Calculations with PBE in VASP 6.6.1 are used to find the pressure at which the density of MgGeO3 (I4/mcm) equals 4.92 g/cm³ to within 0.01 g/cm³. No settings other than 0, 2.5, 5, 7.5 and 10 GPa can be run.

A first run at 0 GPa gives a value of 4.85 g/cm³. Status: the value is too low. It is known that pressure raises the density. Setting 2.5 GPa lies on the side this indicates, and its result is 4.92 g/cm³. This is within tolerance of the target, and the search ends.